For HgCl2 (Pnma), the biaxial strain in the (100) plane is sought at which the band gap comes to 2.772 eV, within 0.008 eV. Each run is a calculation with LDA in VASP 6.6.1. The structures used here are those obtained from a previous relaxation with HSE06+D3. The set of settings at which calculations were possible is limited to 0, +1.5, +3 and +4.5 %.

The search begins at +4.5 %, where the value obtained is 2.869 eV. A value that is too high at an extreme setting leaves only one direction open. Accordingly, +3 % was examined next, and it gave 2.821 eV. A straight line through the last two results reaches the target at about +1.5 %. The nearest available setting is +1.5 %, which gives 2.769 eV. The result is therefore within the tolerance, and the search concludes.